Choice of strain along [001] under uniaxial stress for a target volume per atom in InAs (zinc blende)

The strain along [001] under uniaxial stress at which the volume per atom of InAs (zinc blende) equals 28.035 Å³, to within 0.020 Å³, is found by calculations in VASP 6.6.1 with SOGGA. Runs can be carried out at -2.4, -1.2, 0, +1.2 and +2.4 % and at no other setting.

A first calculation at +2.4 % returns 28.128 Å³. The value so far is too high. Since stretching a crystal usually gives it more volume, the next run uses +1.2 %. It gives 28.033 Å³. The result lies within the tolerance, and the search stops here, after two runs.